Target: a maximum zone-centre phonon frequency without LO shift of 330 cm⁻¹, within 20 cm⁻¹, among 11 crystals that contain tungsten. Candidates are run one by one with PBE in CP2K.

Already available for all candidates is the mean atomic mass:

| candidate | structure | mean atomic mass (u) |
|---|---|---|
| WSiC2 | P3m1 | 59.0 |
| WO3 | P4/nmm | 58.0 |
| TiAlRuW | F-43m | 89.9 |
| WSnTe8 | P422 | 132.3 |
| CrWP4 | Cm | 60.0 |
| V2W | cubic Laves | 95.2 |
| WMo | CsCl type | 139.9 |
| TaAl2W | P4/mmm | 104.7 |
| RuW | WC type | 142.5 |
| AuW | CsCl type | 190.4 |
| Ta3NbWMo3 | Cmm2 | 138.4 |

The choice is guided by earlier results for crystals that contain tungsten: where the mean atomic mass is higher, the maximum zone-centre phonon frequency without LO shift is mostly lower.

1. WO3 is run first and yields 1017 cm⁻¹.
2. The result exceeds the target, so the search moves to a higher mean atomic mass: WMo (139.9 u) yields 180 cm⁻¹.
3. A linear estimate gives a mean atomic mass of about 125.2 u. The closest remaining candidate is WSnTe8, at 132.3 u, with 161 cm⁻¹.
4. For WSnTe8, the result moved away from the target. Mean atomic mass does not tell the whole story, so the search continues. To bring the value up, TaAl2W follows, whose mean atomic mass of 104.7 u is lower. Result: 318 cm⁻¹.

The match to 330 cm⁻¹ identifies this crystal as the one sought. Four runs were made in all.